For MgHgS2 (R3m), the share of S replaced by Se giving a band gap of 0.52 eV within 0.02 eV is sought through AM05 calculations in SIESTA 5.4.2. Within this study, simulations are restricted to 0, 16.7, 83.3 and 100 %.

The first run, at 16.7 %, gives 0.84 eV. This is too high, and one run does not indicate the direction, so a second run at 100 % follows. It gives 0.41 eV.

From a straight line through the two latest results, the target lies near 79 %. We use 83.3 %, the closest setting, and obtain 0.51 eV. Since this matches the target of 0.52 eV within the tolerance, no further runs are needed.